Suppose we need the minimum direct gap of SrMg2N2 (P-3m1) to be 2.451 eV, to within 0.007 eV. At which biaxial strain in the (0001) plane does that happen? Calculations with r2SCAN in VASP can tell us. In this tutorial, the only settings we can run are -0.8, 0, +0.8 and +1.6 %.

To begin, a run at 0 % yields 2.421 eV.

Too low so far. One run is not enough to tell the direction, so the next calculation is at -0.8 %, giving 2.447 eV. At -0.8 % the result of 2.447 eV meets the target, and the search ends after two runs.